## The lattice parameter a of LaAlO3 (cubic perovskite) as a function of share of La replaced by Sc

Calculations with r2SCAN, run in VASP 6.6.1, were set up to find the share of La replaced by Sc at which the lattice parameter a of LaAlO3 (cubic perovskite) reached 3.6992 Å, give or take 0.0090 Å. Only a fixed set of settings was available for the simulations: 0, 25, 50, 75 and 100 %.

Starting at 75 %, the calculation returned 3.6553 Å. That was too low, and a single run could not show which way to go, so a second run followed at 25 %. It gave 3.7426 Å.

According to a linear estimate from the last two points, the target lay at about 50 %. The run at 50 %, the nearest setting, gave 3.6995 Å. This result fell within the tolerance, so no further runs were needed. In all, the search took three runs.

For reference, the runs appear below in the sequence in which they were performed.

```
share replaced (%)   a (Å)
75                  3.6553
25                  3.7426
50                  3.6995
```